# Screening crystals that contain rubidium for a specified band gap

Which of 11 crystals that contain rubidium has a band gap of 0.91 eV, within 0.10 eV? The band gap is calculated with PBE in GPAW, one candidate at a time. All calculations used structures relaxed earlier with PBEsol. The mean atomic mass of each candidate is already known:

```json
[
  {"candidate": "RbTiPBr2 (P-6m2)", "mean atomic mass (u)": 65},
  {"candidate": "RbAuTe2 (P6_3/mmc)", "mean atomic mass (u)": 134},
  {"candidate": "RbClO4 (Cmcm)", "mean atomic mass (u)": 31},
  {"candidate": "RbBiTe2 (P6_3/mmc)", "mean atomic mass (u)": 137},
  {"candidate": "Rb2CaSnBrCl5 (Amm2)", "mean atomic mass (u)": 59},
  {"candidate": "RbLiTa2O6 (R32)", "mean atomic mass (u)": 55},
  {"candidate": "CsRbTeSe4 (Cm)", "mean atomic mass (u)": 95},
  {"candidate": "Rb2Hf2Au2PN3 (Fmm2)", "mean atomic mass (u)": 99},
  {"candidate": "CsRbPb2Br6 (P4/mmm)", "mean atomic mass (u)": 111},
  {"candidate": "RbBiS2 (R-3m)", "mean atomic mass (u)": 90},
  {"candidate": "CsRbAu2Te2 (Pmm2)", "mean atomic mass (u)": 145}
]
```

Within crystals that contain rubidium, earlier results show mean atomic mass and band gap mostly moving in opposite directions, a higher mean atomic mass with a smaller band gap. This guides the search. The first candidate is RbBiS2, with a band gap of 1.38 eV. Too high. Next is a crystal with a higher mean atomic mass: CsRbTeSe4, at 95 u. It gives 0.88 eV. The result is within the tolerance. This crystal is the one sought, found after two runs.